Which pressure gives the wanted band gap for SiO2 (Cc)

At which pressure does the band gap of SiO2 (Cc) equal 5.85 eV, within 0.02 eV? Calculations with PBE+D3(BJ) in Quantum ESPRESSO 7.5 settle it. All structures had first been relaxed with PBEsol. Settings are fixed in advance. They are 0, 2, 4 and 6 GPa, and runs are possible at these only.

First run: at 6 GPa, the value is 6.03 eV. Run one sat at the edge of the available settings. It came out too high. The remaining candidates all lie on one side. Next is 4 GPa. Its value is 5.96 eV.

The last two runs suggest, on a straight line, a setting of about 0.9 GPa. The nearest available one is 0 GPa. At 0 GPa, the value is 5.64 eV. A linear estimate from the last two runs points to about 2.6 GPa. The closest setting that can be used is 2 GPa. The result there is 5.84 eV. That is close enough to 5.85 eV. No further runs are needed.